# Target strain normal to the plane for CdPbTeSe (R3m): a scan over biaxial strain in the (10-10) plane

This search looks for the biaxial strain in the (10-10) plane that brings the strain normal to the plane of CdPbTeSe (R3m) to −2.3 %. A deviation of up to 0.3 % is accepted. All runs use PBE in VASP 6.6.1. Runs were possible only at the settings -2.4, -1.2, +1.2 and +2.4 %.

Run one is at +1.2 %, with a result of −1.2 %.

The result so far is too high. It is known that a crystal that is stretched in a plane usually gets thinner across it. The next run therefore uses +2.4 %. It gives −2.3 %.

The search stops here. The setting +2.4 % yields −2.3 %, meeting the target after two runs.